Reaching a target density in ErZnPb (half-Heusler) by adjusting the biaxial strain in the (001) plane

The target is a density of 10.14 g/cm³ for ErZnPb (half-Heusler), with a tolerance of 0.04 g/cm³. Runs with PBEsol in VASP 6.6.1 are made at different values of the biaxial strain in the (001) plane until it is met. No settings other than -3, -1.5, 0, +1.5 and +3 % can be run.

Starting at 0 %, the calculation returns 9.94 g/cm³. The value so far is too low. It is known that stretching a crystal usually lowers its density. The next run therefore uses -1.5 %, which gives 10.16 g/cm³. This result is within the tolerance. No further run is needed.